# Search over the biaxial strain in the (001) plane for a target volume per atom in TiMoTe4 (P4/mmm)

The target is a volume per atom of 25.681 Å³ ± 0.040 Å³ for TiMoTe4 (P4/mmm). The biaxial strain in the (001) plane is varied and each setting is evaluated with SevenNet-0 in SevenNet 0.13.0. Calculations are available only at the following settings: -1.5, -0.75, 0, +0.75 and +1.5 %.

The first run, at +1.5 %, gives 26.052 Å³. It is known that stretching a crystal usually gives it more volume. As the value so far is too high, the search moves to 0 %, which gives 25.672 Å³. This lies within the tolerance, and the search ends. By interpolation, the setting for a value of exactly 25.681 Å³ is approximately +0.036 %.